**Finding the thickness of a film with (110) faces at which Al (fcc) reaches a target mean nearest-neighbour distance**

For Al (fcc), the aim is to find the thickness of a film with (110) faces at which the mean nearest-neighbour distance comes to 2.8089 Å, within 0.0007 Å, using EAM calculations in LAMMPS. Within this work, runs are possible at 5.6, 7.1, 8.5 and 9.9 Å and at no other settings.

At 9.9 Å, the first run yields 2.8172 Å. A value that is too high at an end of the range leaves just one direction to go. So the search moves to 8.5 Å. This run gives 2.8163 Å. Still short of the target after a step in the right direction, the search goes on to 7.1 Å. The result is 2.8085 Å. This is within the tolerance, so the search ends here.